Target heat capacity at 300 K in crystals of three elements

Candidates: 10 crystals of three elements. Target heat capacity at 300 K 22.05 J/(K·mol of atoms) ± 0.50 J/(K·mol of atoms). One calculation per candidate, PBE, VASP 6.6.1. Earlier calculations give the following mean nearest-neighbour distance for the candidates.

| candidate | structure | mean nearest-neighbour distance (Å) |
|---|---|---|
| HgZnTe2 | P-4m2 | 2.741 |
| Al4SbP3 | P-43m | 2.442 |
| KNa3Cl4 | Pm-3m | 2.955 |
| CsCaH3 | cubic perovskite | 2.503 |
| TiNbH4 | P4/mmm | 1.936 |
| AlB3N4 | P-43m | 1.646 |
| Al3BN4 | P-43m | 1.746 |
| AlBN2 | P-4m2 | 1.703 |
| Al2RhIr | P4/mmm | 2.601 |
| InCuO2 | R-3m | 1.942 |

Previous results for crystals of three elements: larger mean nearest-neighbour distance, mostly higher heat capacity at 300 K. Used to order the candidates.

Began with TiNbH4, which gives 9.73 J/(K·mol of atoms). This is too low, so the next candidate has a larger mean nearest-neighbour distance: HgZnTe2, with 2.741 Å. It gives 24.60 J/(K·mol of atoms). Linear estimate: mean nearest-neighbour distance about 2.603 Å. Closest remaining candidate Al2RhIr (2.601 Å): 23.00 J/(K·mol of atoms). Estimate by straight line: mean nearest-neighbour distance ≈ 2.518 Å. Next CsCaH3 (2.503 Å): 16.91 J/(K·mol of atoms). After four runs, the search ends here. Judging by the results to date and the rule used to choose candidates, the mean nearest-neighbour distance of the wanted crystal should lie between 2.503 Å and 2.601 Å, but no remaining candidate has a mean nearest-neighbour distance in that interval. The nearest was Al2RhIr, with 23.00 J/(K·mol of atoms).